# Screening crystals that contain zinc by minimum direct gap

We ask which of 8 crystals that contain zinc has a minimum direct gap of 1.216 eV, within 0.050 eV. We compute the minimum direct gap for one candidate at a time with PBE+D3 in CP2K. We used structures relaxed previously with r2SCAN.

The table below lists the known mean atomic mass of each candidate.

| candidate | structure | mean atomic mass (u) |
|---|---|---|
| Mg3Zn2CdO6 | P31m | 34 |
| Zn2Ge2AsP3 | C2 | 55 |
| SrZn2N2 | P-3m1 | 49 |
| Zn4Te3Se | I-42m | 90 |
| Zn3SeS2 | R3 | 57 |
| MgZnAl4O8 | Cm | 23 |
| Mg2ZnCdO4 | Pm | 36 |
| MgZnO2 | R-3m | 30 |

Previous results on crystals that contain zinc indicate that the minimum direct gap is mostly smaller where the mean atomic mass is higher. The search relies on this trend.

The first candidate is Zn2Ge2AsP3. Its minimum direct gap comes out as 1.083 eV. Since the value is below the target, we try SrZn2N2, with a lower mean atomic mass of 49 u. This gives 0.524 eV. Contrary to the trend, SrZn2N2 takes us further from the target. This shows that the mean atomic mass does not decide everything. We continue. Since the value is below the target, we try Mg3Zn2CdO6, with a lower mean atomic mass of 34 u. This gives 1.283 eV. The last two results define a straight line. It meets the target at a mean atomic mass of roughly 35 u. We take Mg2ZnCdO4 (36 u), the nearest candidate left, and obtain 1.196 eV. This lies within the tolerance, so this crystal is the one looked for.